# A search over the share of As replaced by Te for a given lattice parameter c of Al6SbAs4P (C222)

Task: find the share of As replaced by Te that gave Al6SbAs4P (C222) a lattice parameter c of 5.73 Å, to within 0.01 Å. The calculations were done with r2SCAN in GPAW. Calculations were limited to the settings 0, 6.25, 12.5 and 25 %.

Starting at 25 %, we found 5.84 Å. With the first run at the end of the available range and its result too high, every remaining candidate lay on one side. We took 12.5 % next and obtained 5.80 Å.

The direction was right, though the step was too small. A run at 6.25 %, further along, gave 5.76 Å. The linear estimate from the last two runs was about 1.6 %. The closest setting available was 0 %, and it gave 5.73 Å. The result was close enough to 5.73 Å, within the tolerance, and the search stopped here.